Question: which of 10 crystals of space group Immm reaches a Fermi velocity of 3.317 ×10⁵ m/s, to within 0.400 ×10⁵ m/s? Candidates are run one after another with PBE in VASP. The table below lists the volume per atom of each candidate, as found in earlier calculations.

| candidate | volume per atom (Å³) |
|---|---|
| MnFeCo2 | 11.56 |
| AlRu3 | 13.76 |
| Ta2AlGe | 16.89 |
| Ni2Pt | 12.63 |
| Al2Ga | 17.08 |
| ZrNiGe2 | 17.17 |
| W3Mo | 16.07 |
| ZrNbGe2 | 18.19 |
| VNi2 | 11.46 |
| Zn3Ga | 16.54 |

In earlier results for crystals of space group Immm, the ones with a larger volume per atom have mostly had a higher Fermi velocity too. We use this to pick the next candidate.

Starting with Al2Ga, we get 13.251 ×10⁵ m/s. That is too high, so next comes a crystal with a smaller volume per atom: VNi2, at 11.46 Å³. It gives 3.344 ×10⁵ m/s. So this is the crystal we were looking for.